We want to know at which share of Cd replaced by Zn the lattice parameter a of CdTe (zinc blende) comes to 6.1055 Å, give or take 0.0200 Å. The calculations were done with r2SCAN in the unnamed plane-wave code. Keep in mind that we can run it at 0, 25, 50, 75 and 100 %, and at no other setting.

At 50 %, the first calculation gave 6.3356 Å.

That is too high, and from one run alone it isn't clear which way to go, so the second run was at 25 %. It gave 6.4459 Å.

Since the last step took the result further from the target, the next run was at 75 %, in the opposite direction. It gave 6.2258 Å.

That is an improvement, but not yet enough, so the next setting was 100 %, further in the same direction. It gave 6.1137 Å.

This result is close enough to 6.1055 Å, so no further runs are needed. The search took four runs in total.